### The band gap as a criterion for choosing among crystals that contain gallium

This section searches 13 crystals that contain gallium for a band gap of 1.7 eV, with a tolerance of 0.1 eV. The calculations use PBE0@PBE in GPAW and proceed candidate by candidate. Before these calculations, the structures were relaxed with PBE.

We know the mean atomic mass of all candidates beforehand. It is given in the table.

```
candidate     structure  mean atomic mass (u)
Ga3InP4              Cm                  56.0
GaAlAs2           F-43m                  61.6
AlGa2Sb3          I-4m2                  88.6
Al2GaInN4            P1                  36.8
Al2GaAs3           P3m1                  58.1
Mg2Al2GaInO8         Pm                  29.7
Al5GaSb6           P31m                  77.9
YAl4GaN6             Cm                  29.2
Ga3InP4              Pm                  56.0
Al2GaInP4         P-4m2                  45.3
Al2GaP3            P3m1                  36.1
YGaO3          P6_3/mmc                  41.3
AlGa2P3            C222                  43.2
```

Among crystals that contain gallium, a higher mean atomic mass has in earlier results mostly gone together with a smaller band gap. The search draws on this tendency. We begin with AlGa2P3, which gives 2.9 eV. The next candidate, Al5GaSb6, has a higher mean atomic mass of 77.9 u, since the last result was too high. It gives 1.9 eV. A linear estimate gives a mean atomic mass of about 84.8 u for the target. Of the candidates left, AlGa2Sb3 lies closest, at 88.6 u. It gives 1.3 eV. The search ends without a match. On the results so far and the rule that guided the search, the wanted crystal should have a mean atomic mass between 77.9 u and 88.6 u. None of the untried candidates lies in that range. The closest result was that of Al5GaSb6, at 1.9 eV.